Here, 11 crystals of three elements are candidates, and the task is to find one whose Debye temperature is 871.87 K, within 20.00 K. Debye temperature is calculated for each in turn with PET-MAD-S 1.6 in UPET 0.3.1. From earlier calculations, the mean nearest-neighbour distance is known for every candidate:

```
candidate  structure  mean nearest-neighbour distance (Å)
WSiGe           I4mm                                 2.62
HfMo2N3           Cm                                 2.17
In5As4P         Imm2                                 2.61
Ti3CN2          Cmmm                                 2.13
TiV3Rh12       Im-3m                                 2.66
K2SnI6         Fm-3m                                 3.14
SrCa3Mg8        P3m1                                 3.31
Y2Sc5N7         R-3m                                 2.29
Mg2AsN3       Cmc2_1                                 1.87
Y3CdN          Pm-3m                                 2.60
Lu2ScAl9       P-3m1                                 2.91
```

In earlier results for crystals of three elements, crystals with a larger mean nearest-neighbour distance mostly show a lower Debye temperature, and the candidates are chosen accordingly.

Starting with Lu2ScAl9, the Debye temperature comes out as 428.78 K.

Since the result is too low, Ti3CN2 is chosen for its smaller mean nearest-neighbour distance (2.13 Å). It gives 876.39 K.

This is within the tolerance of the target, so this crystal is the one sought.